## The strain along [0001] under uniaxial stress at which ZrSi3O8 (P3) reaches a given minimum direct gap

The question here is what strain along [0001] under uniaxial stress brings the minimum direct gap of ZrSi3O8 (P3) to 4.952 eV, within 0.008 eV. Runs with PBE in GPAW are used to find it. Calculations exist at -0.8, 0, +0.8 and +1.6 %. Settings in between were not run.

The first run, at 0 %, gives 5.072 eV. The result lies above the target. To learn which way to go, a second run is made at +0.8 %, giving 5.018 eV.

A straight line through the last two runs reaches the target at about +1.78 %. The nearest available setting is +1.6 %, which gives 4.957 eV. This is within the tolerance, and the search ends after three runs.

Below, the runs described in this section are gathered in one table, kept in the order in which they were made.

\begin{tabular}{lr}
\hline
strain (\%) & minimum direct gap (eV) \\
\hline
0 & 5.072 \\
0.8 & 5.018 \\
1.6 & 4.957 \\
\hline
\end{tabular}